I ran PBE in CP2K to find the share of Ga replaced by B at which AlGa3P4 (P-43m) reaches a shear modulus of 104.38 GPa. The tolerance was 3.00 GPa. At the moment the only settings I can compute are 0, 33.3, 66.7 and 100 %.

The first run, at 33.3 %, gives 62.51 GPa. This is too low. I needed a second point to see the direction. At 0 % I get 48.08 GPa. The result moved away from the target. The next run, at 100 % on the other side, gives 104.13 GPa. This one is within the tolerance. The search is finished.

For reference, this is the full list of runs in order.

```
share replaced (%)	shear modulus (GPa)
33.3	62.51
0	48.08
100	104.13
```